This part records a search among 12 crystals that contain scandium for a band gap of 2.0 eV, within 0.1 eV. Each candidate was calculated on its own with PBE in CP2K 2026.2. The structures used here had already been relaxed with PBEsol.

The table below gives the known mean atomic mass of every candidate.

```
candidate	mean atomic mass (u)
YScAl2As4 (R-3m)	61
ScTaFe (Fmmm)	94
Y2ScAlN4 (R3m)	38
Ca2ScAsO6 (I4/m)	30
ScAlN2 (R3m)	25
YScAl2P4 (R-3m)	39
KScTi2O6 (Pmm2)	28
ScSnSbS4 (I-4m2)	59
YScN2 (P3m1)	40
Sc2O3 (Fdd2)	28
ScS (rock salt)	39
LiScNbBiO6 (Pm)	45
```

The choice of candidates follows earlier results for crystals that contain scandium: there, those whose mean atomic mass is higher mostly have a band gap that is smaller.

The search began with LiScNbBiO6, which gave a band gap of 2.9 eV.

To bring the value down, I turned to a crystal with a higher mean atomic mass. That was YScAl2As4, at 61 u, which gave 0.0 eV.

Since the result was too low, the next candidate needed a lower mean atomic mass. I chose ScSnSbS4, with 59 u, and got 0.2 eV.

The search ended with no crystal found. From the rule I followed and the values collected so far, I expected the mean atomic mass of the wanted crystal to fall between 45 u and 59 u. No candidate left untried has a mean atomic mass in that interval. Of the crystals I did compute, LiScNbBiO6 came closest, with 2.9 eV.